The search covers 11 crystals that contain aluminium, with the aim of finding a formation energy of −0.1431 eV/atom (tolerance 0.0300 eV/atom). Candidates were calculated one after another with PBEsol+D3 in GPAW. For each candidate, the volume per atom is available from earlier calculations and is given in the following table.

```
candidate         structure  volume per atom (Å³)
Al2TeSe                P3m1                 26.87
Zn3Al3SbAs2Se3           Cm                 23.03
AlGa2As3                 Cc                 22.64
Al4Sb3As               Amm2                 27.10
Al2SeS                P-3m1                 22.49
AlIn3O6                  R3                 11.42
AlSbAs2               P-4m2                 26.80
AlGaInN3               P3m1                 12.38
MgAlGaSe4               I-4                 24.20
Al3AsP2                  Cm                 21.02
AlSb            zinc blende                 28.70
```

Within crystals that contain aluminium, earlier results link a larger volume per atom to a higher formation energy in most cases. The candidates were chosen on this basis. Starting with AlGa2As3, the formation energy comes out as −0.3382 eV/atom. Too low. Moving to a larger volume per atom, the next candidate is MgAlGaSe4 (24.20 Å³), which yields −0.8699 eV/atom. Against the rule of thumb, MgAlGaSe4 lies further from the target. Other factors than the volume per atom evidently matter. The search continues. Since the value falls short of the target, AlSb was taken next because of its larger volume per atom of 28.70 Å³. The result is −0.1104 eV/atom. From a straight line through the previous two results, the target corresponds to a volume per atom of about 28.51 Å³. Al4Sb3As, at 27.10 Å³, is nearest among those left. Its result is −0.1634 eV/atom. With this result within the tolerance, the search is complete. It required four runs.